# Point defects in crystals that contain phosphorus screened for a given change in volume per atom

The task was to find which of 13 point defects in crystals that contain phosphorus had a change in volume per atom of 1.71 %, within 0.20 %. The change in volume per atom was calculated with PBE in the unnamed code for one candidate at a time. Before the search began, we collected the distance to the site's neighbours of each candidate from earlier calculations, as shown in the table.

```
candidate   crystal structure                                                             defect  mean distance to neighbours (Å)
TaWMoP3                  P3m1                                         As-doped, cell of 24 atoms                           2.5669
GaIn3As2P2                R3m                                         Se-doped, cell of 32 atoms                           2.6977
TaNbAsP                  Imm2                                         Ge-doped, cell of 36 atoms                           2.6258
Li2PNO6                   R32                                         Mn-doped, cell of 40 atoms                           2.2014
AlGa4P5                  Imm2                                                              20% C                           2.0568
Al2In5AsP6               Imm2                                                             20% Sn                           2.5930
RuP2                     Pnnm                                         Mn-doped, cell of 24 atoms                           2.3281
Mn2P                    P-62m                                                            16.7% B                           2.2897
BP                zinc blende                                         Si-doped, cell of 54 atoms                           2.1754
NaZnP                  P4/nmm  Li-doped, +3% biaxial strain in the (001) plane, cell of 24 atoms                           2.5630
MnNiP                   P-62m                                         Se-doped, cell of 27 atoms                           2.5052
Sr2Cu6P5               I4/mmm                                         Cl-doped, cell of 26 atoms                           2.8417
Ga2InAs2P                P3m1                                         Pb-doped, cell of 24 atoms                           2.7095
```

Among point defects in crystals that contain phosphorus, earlier results indicated that the change in volume per atom was mostly larger where the distance to the site's neighbours was larger. The search was guided by this.

1. We started with Mn2P with 16.7% B, which gave -2.98 %.
2. That was too low, so a crystal with a larger distance to the site's neighbours came next: Al2In5AsP6 with 20% Sn, whose distance to the site's neighbours was 2.5930 Å. It gave 1.78 %.

This crystal met the requirement, and no further candidates were checked.